A target transverse speed of sound among crystals that contain sulfur

Among 10 crystals that contain sulfur, a crystal with a transverse speed of sound of 2.082 km/s within 0.030 km/s is sought. The transverse speed of sound is calculated for one candidate at a time, with PET-MAD-S 1.6+D3(BJ) in UPET 0.3.1. Earlier calculations give the volume per atom of every candidate, as listed in the following table.

| candidate | volume per atom (Å³) |
|---|---|
| Mg5Te4S (I-4m2) | 30.61 |
| ZnCu2SiSeS3 (Cm) | 18.33 |
| MgScS2I (I-4m2) | 26.38 |
| ZnHgS2 (P-4m2) | 22.26 |
| Mg3HgSe2S2 (Pmm2) | 24.89 |
| Li2NbAgS4 (P-42m) | 26.80 |
| LiSbS2 (P-3m1) | 20.05 |
| ZrHf3Si4S4 (I4mm) | 16.43 |
| GaAsS4 (I-4) | 23.40 |
| ZnCd3TeS3 (R3m) | 25.56 |

A trend is known from earlier results for crystals that contain sulfur: a larger volume per atom mostly goes with a lower transverse speed of sound. It is applied here to guide the choice.

The first candidate is Mg5Te4S, with a calculated transverse speed of sound of 1.978 km/s. With the result too low, Li2NbAgS4 is calculated next, as its volume per atom of 26.80 Å³ is smaller. The value obtained is 1.882 km/s. For Li2NbAgS4, the result departs from the target, against the expected tendency. This shows that more than the volume per atom is involved. The search proceeds. As the last value lies below the target, Mg3HgSe2S2, with a smaller volume per atom of 24.89 Å³, follows. It yields 2.066 km/s. The crystal sought is thereby found, and no further candidates are examined.